Target: a density of 5.476 g/cm³ for YZn (CsCl type), within 0.020 g/cm³, set by biaxial strain in the (111) plane. Runs use r2SCAN in the unnamed code. Calculations are available only at -2, -1, 0, +1 and +2 %.

The first run, at +1 %, gives 5.568 g/cm³.

The value so far is too high. Since stretching a crystal usually lowers its density, the next setting is +2 %, which gives 5.482 g/cm³.

The result is within the tolerance, so the search stops here, after two runs.